## Matching a target ionisation energy within films with (11-20) faces

Which of these 11 films with (11-20) faces reaches an ionisation energy of 4.55 eV (within 0.05 eV)? We check one candidate after another with PBEsol calculations in VASP 6.6.1.

Earlier calculations give the band gap for each candidate:

\begin{tabular}{lrrr}
\hline
candidate & crystal structure & film & band gap (eV) \\
\hline
AlAs(11-20) & wurtzite & 12.0 Å & 1.50 \\
AlB2N3(11-20) & P3m1 & 8.2 Å & 2.26 \\
CaZnCdSb2(11-20) & P3m1 & 4.5 Å & 1.33 \\
Hf2AgN3(11-20) & R-3m & 8.2 Å & 0.97 \\
AlIn2AsP2(11-20) & P3m1 & 6.1 Å & 0.52 \\
Ge(11-20) & R-3 & 12.3 Å, H-capped & 0.27 \\
AlGaIn3P5(11-20) & R3m & 8.1 Å & 1.29 \\
GaInSb2(11-20) & P3m1 & 8.9 Å & 0.90 \\
Ga2AsP(11-20) & P3m1 & 3.9 Å & 1.82 \\
GaAlP2(11-20) & R3m & 11.6 Å & 1.07 \\
BaNiO3(11-20) & P6\_3mc & 8.4 Å & 0.54 \\
\hline
\end{tabular}

To choose among the candidates, we lean on earlier results for films with (11-20) faces. In those, a larger band gap mostly came with a higher ionisation energy.

The first candidate is GaAlP2(11-20), and its ionisation energy comes out as 5.53 eV.

To bring the value down, we choose a crystal with a smaller band gap, namely Ge(11-20) (0.27 eV). The result is 4.26 eV.

A linear estimate based on the last two results lands at a band gap of about 0.45 eV. The nearest remaining candidate, AlIn2AsP2(11-20) (0.52 eV), gives 5.30 eV.

The search ends here. From the numbers so far and the rule guiding the search, the crystal we want needs a band gap somewhere between 0.27 eV and 0.52 eV. None of the candidates still untested falls in that range, so we are stopping. The best we saw was Ge(11-20), with 4.26 eV.